**Finding the pressure at which Ta2O5 (I4/mmm) reaches a target lattice parameter a**

Which pressure gives Ta2O5 (I4/mmm) a lattice parameter a of 5.276 Å? We accept results within 0.001 Å. The calculations use MACE with MACE-MPA-0. We can only run the calculation at 0, 2.5, 5 and 7.5 GPa. No other settings are available.

The first run, at 0 GPa, gives 5.300 Å. From physics we know that pressure usually shortens the lattice parameters. The current value is too high, so we move to 2.5 GPa. The result is 5.285 Å. By a straight line through the last two runs, the target lies near 4.0 GPa. The nearest setting is 5 GPa. It yields 5.276 Å. The value matches 5.276 Å within the tolerance, and no further run is needed.